The question was which pressure brings the Fermi velocity of Pt (fcc) to 4.48 ×10⁵ m/s, give or take 0.01 ×10⁵ m/s. I answered it with revPBE runs in Elk 10.4.9. The structures were relaxed with r2SCAN before these calculations. We can only run it at 0, 3, 6 and 12 GPa.

First I tried 3 GPa. The result was 4.30 ×10⁵ m/s. That was below the target, and one run can't show the direction. A second run at 12 GPa gave 4.48 ×10⁵ m/s. This lies within the tolerance of the target. The search took two runs.